At what pressure does ScAl3 (Cu3Au type) reach a mean nearest-neighbour distance of 2.80 Å, to within 0.01 Å? Calculations with r2SCAN in the unnamed code can settle this. The choice is limited to 0, 2.5, 5 and 10 GPa, so any answer has to be one of those.

The run at 0 GPa is the starting point, and it yields 2.89 Å. At this point the result is too high. The physics helps here: pressure usually brings the atoms closer together. So 2.5 GPa is the sensible next step, and it returns 2.87 Å. A linear estimate from the last two runs says about 11.3 GPa. So the next run is at 10 GPa, the nearest available, giving 2.80 Å. This is within tolerance. The answer is 10 GPa, giving 2.80 Å, found after three runs.